This search looks for the biaxial strain in the (001) plane that brings the in-plane stress of Cu3AsS4 (Pmn2_1) to 1.41 GPa within 0.30 GPa. All runs use PBEsol+D3(BJ) in SIESTA 5.4.2. The available settings were limited to -1.6, -0.8, +0.8 and +1.6 %.

The first run, at −0.8 %, gives −1.34 GPa. With the value too low, the choice of the next setting follows from the fact that more stretching needs more tensile stress. It is +0.8 %, with a result of 1.26 GPa. This is within the tolerance, and the search ends after two runs.